Finding the share of Ti replaced by Hf that gives ZrTi3O8 (C2/m) a chosen volume per atom

This protocol describes a search for the share of Ti replaced by Hf at which the volume per atom of ZrTi3O8 (C2/m) equals 11.3 Å³ within 0.1 Å³. All runs use PBE in VASP. In this protocol, the allowed settings are fixed to 0, 33.3, 66.7 and 100 %. Intermediate settings cannot be run.

Run 1 is made at 100 %. Result: 12.8 Å³. Because the opening run was made at an extreme setting and already gave a value that is too high, the search can only move in one direction. We continue with 33.3 %, which yields 11.8 Å³.

Right direction, not far enough. A run at 0 % gives 11.3 Å³. With this, the target of 11.3 Å³ is met within the tolerance, and the search stops.

Below, the runs described in this section are listed in the order in which they were done.

```
share replaced (%)	volume per atom (Å³)
100	12.8
33.3	11.8
0	11.3
```